At which pressure does the lattice parameter a of Zn2PH (P-6m2) reach 3.94 Å, within 0.01 Å? Calculations with r2SCAN in GPAW answer this. Sampling is restricted to 0, 2, 4 and 6 GPa, with nothing in between.

At 0 GPa, the first run gives 3.98 Å.

So far the result is too high. Because pressure usually shortens the lattice parameters, the search turns to 4 GPa. The run there gives 3.91 Å.

By a linear estimate, the target lies at about 2.3 GPa. Running at the nearest setting, 2 GPa, yields 3.94 Å.

The target of 3.94 Å is met within the tolerance, and the search is complete after three runs.